### Search among crystals of space group I4_1/amd for a given volume per atom

Task: among 10 crystals of space group I4_1/amd, find one with a volume per atom of 22.643 Å³ (tolerance 0.600 Å³). Method: r2SCAN, in the unnamed code, one candidate per run. Known in advance, the mean atomic mass of every candidate:

```
candidate  mean atomic mass (u)
LaAsO4                     46.3
AuCl                      116.2
ZrSiO4                     30.6
SrSi2                      47.9
TiB                        29.3
Sn                        118.7
Sc2O                       35.3
GaCuTe2                    97.1
ZrHfC2                     73.4
HfSiSe4                    87.1
```

In earlier results for crystals of space group I4_1/amd, the volume per atom is mostly larger where the mean atomic mass is higher. This is used to select among the candidates.

The first candidate is ZrHfC2. Its volume per atom: 12.782 Å³.

Too low, so a crystal with a higher mean atomic mass is next: Sn, with mean atomic mass 118.7 u. It gives 27.560 Å³.

Estimate (straight line, last two results): mean atomic mass of 103.6 u. Remaining candidate closest to it: GaCuTe2, 97.1 u. Result: 22.631 Å³.

This crystal is the one sought, and the search ends.